# Determination of the biaxial strain in the (001) plane at which KLaSn2O6 (P4/mmm) attains a target mean nearest-neighbour distance

The aim was to find the biaxial strain in the (001) plane for which the mean nearest-neighbour distance of KLaSn2O6 (P4/mmm) equals 2.203 Å to within 0.002 Å. To this end, PBEsol calculations were run with Quantum ESPRESSO 7.5. The accessible settings are restricted to 0, +1, +2 and +3 %, and no runs are possible at any other value.

The search was started at 0 %. The result was 2.184 Å. So far the result is too low. It is known that stretching a crystal usually moves its atoms apart. Accordingly, +2 % is chosen as the next setting, and 2.200 Å is obtained.

Although the change was in the right direction, it was insufficient. A run at +3 %, further on, yielded 2.209 Å. Between +2 % and +3 %, which are neighbours among the available settings, the target of 2.203 Å is passed, but neither of their results falls within the tolerance. The result closest to the target is that of +2 %, with 2.200 Å. By a straight line between the two results, the target would be reached at about +2.3 %.